**Search among crystals of space group R3m for a given volume per atom**

The question is which of 14 crystals of space group R3m has a volume per atom of 25.98 Å³, within 0.80 Å³. The volume per atom is calculated with r2SCAN in VASP, one candidate after the other. For all candidates, the mean atomic mass is known in advance:

```
candidate     mean atomic mass (u)
AlGa4P5                      46.07
Cd2SnPb2Se5                 115.28
MgCdSe2                      73.66
Si4Pb                        63.91
Ge3Sn                        84.15
Sc2In2BN5                    40.04
Ni2PdRu2Si10                 47.12
SnPbTe2                     145.28
NbSiC2                       36.25
AlBPN                        20.69
Cd2SnPb2Te5                 139.59
Al2O3                        20.39
HfTiTa2Si4                   87.57
Cd2SnPb2S5                   91.82
```

The choice follows a trend seen in earlier results for crystals of space group R3m. When the mean atomic mass is higher, the volume per atom is mostly larger too.

1. The first candidate is Cd2SnPb2S5. Its volume per atom comes out as 23.57 Å³.
2. This falls short. The next candidate, Cd2SnPb2Se5, has a higher mean atomic mass of 115.28 u. Its result is 26.33 Å³.

This crystal meets the target of 25.98 Å³. The search ends here.